## Finding the biaxial strain in the (0001) plane at which BaTiO3 (R3m) reaches a target minimum direct gap

At which biaxial strain in the (0001) plane does the minimum direct gap of BaTiO3 (R3m) reach 3.19 eV, within 0.01 eV? This section answers the question with PBE calculations in VASP. Calculations are available only at 0, +1, +2 and +3 %.

A first calculation at 0 % yields 3.04 eV. A value that is too low at the extreme setting of the range leaves only one direction open. The search continued with +2 % and obtained 3.19 eV. With this result inside the tolerance, the search is complete.